This section looks for the biaxial strain in the (100) plane at which the minimum direct gap of Sc2AlGaO6 (Cm) comes to 3.701 eV (to within 0.020 eV). The calculations use PBEsol in Quantum ESPRESSO. A run may be requested at 0, +1.2, +2.4 and +3.6 %, but not at any other setting.

At 0 %, the starting point, the result is 3.927 eV. With the first setting already at the limit of the range and its result too high, every remaining candidate lies on one side. Next in line is +2.4 %, with a result of 3.687 eV. The value lies inside the tolerance, so the search finishes with two runs.